The aim is a band gap of 2.301 eV for GeO2 (rutile), within 0.010 eV, by changing the biaxial strain in the (001) plane. Each setting was calculated with r2SCAN, using the unnamed plane-wave code. One thing to be aware of is that the setting cannot be varied freely. Runs are possible at 0, +0.8, +1.6 and +2.4 % and at no other values.

I started at 0 %, which gives 2.513 eV. Starting at an extreme setting has a useful consequence here: the value was too high, so every remaining candidate lies on the same side. The next run used +0.8 % and returned 2.434 eV.

If the value changed linearly, the target would be reached near +2.15 %. So the next run is at +2.4 %, the nearest setting available, giving 2.305 eV. Since this is within the tolerance, the search is finished, with three runs in total.